Which share of O replaced by N gives SiO2 (Ima2) the wanted distance to the site's neighbours

Using VASP with PBEsol, we vary the share of O replaced by N for SiO2 (Ima2) until its distance to the site's neighbours comes to 1.6975 Å, within 0.0001 Å. The setting can take the values 0, 4.17, 6.25 and 12.5 %, and runs at intermediate settings are not possible.

At 4.17 %, the first result is 1.6972 Å.

This is too low, and one run does not show which way to go. A second run at 6.25 % gives 1.6975 Å.

This is within the tolerance, so the search stops here.